### Finding a crystal with the wanted shear modulus among crystals that contain aluminium

To find which of 11 crystals that contain aluminium had a shear modulus of 57.41 GPa (tolerance 3.00 GPa), I calculated the shear modulus candidate by candidate using VASP with PBEsol.

The volume per atom of each candidate was already known from earlier calculations:

```
candidate           volume per atom (Å³)
LiAlAu2 (Heusler)                  14.91
Al2In3As3P2 (R3m)                  24.92
Ba2AlSbO6 (Fm-3m)                  12.55
Sc2AlInSi4O14 (C2)                 11.15
Al2In2SbP3 (Amm2)                  24.82
Al4RuMo (Cmmm)                     14.41
Mg2AlPd (F-43m)                    16.39
Al2CuRh (Heusler)                  13.11
Al2GaN3 (P-3m1)                     8.66
Al4Bi2SbAs (P-4m2)                 28.81
Al3AsP2 (P3m1)                     21.25
```

For crystals that contain aluminium, a larger volume per atom had mostly gone with a lower shear modulus in earlier results. I chose candidates with that in mind.

I started with Mg2AlPd, which gave 28.28 GPa. The result was below the target, so the next candidate needed a smaller volume per atom. I chose Ba2AlSbO6 (12.55 Å³), which gave 103.39 GPa. Joining the last two results with a straight line gave about 14.90 Å³ for the volume per atom needed. I picked LiAlAu2 (14.91 Å³), the nearest one left, and got 38.66 GPa. The last two points, on a straight line, pointed to a volume per atom of about 14.23 Å³. Among the remaining crystals, Al4RuMo with 14.41 Å³ was closest. It gave 46.74 GPa. Since the value was too low, I went for Al2CuRh, with a smaller volume per atom of 13.11 Å³. It came out at 55.27 GPa. With 55.27 GPa, Al2CuRh met the target, and I stopped there after five runs.